Sought is the crystal among 12 crystals that contain lutetium with a volume per atom of 12.99 Å³, within 0.50 Å³. The volume per atom is calculated one candidate at a time with PBE in VASP.

The mean atomic mass, already known for each candidate, is listed below.

```
candidate	structure	mean atomic mass (u)
LaLuSc2O6	I-42m	50.0
Lu12MnFe2Pb2	I4/mmm	157.7
Lu2Ru2SiGe	Pmn2_1	108.8
Lu2Mn17C3	R-3m	60.0
LuBi2N3	Immm	105.8
LuSc3O6	R3	40.6
Lu9V10Ge10	Immm	96.9
LaLuCrGa6	F-43m	87.1
LuTl3	Cu3Au type	197.0
LuMnSi2	Pnma	71.5
LuFeGeSn3	Cmmm	109.9
LuCo4As2	Pmn2_1	80.1
```

Among crystals that contain lutetium, a higher mean atomic mass has mostly been found together with a larger volume per atom in earlier calculations, and the search is guided accordingly. LuMnSi2 is calculated first, giving 15.83 Å³. Since the value is too high, LaLuSc2O6 is calculated next for its lower mean atomic mass of 50.0 u. The result is 12.84 Å³. The search among the crystals ends here, since this one fulfils the condition.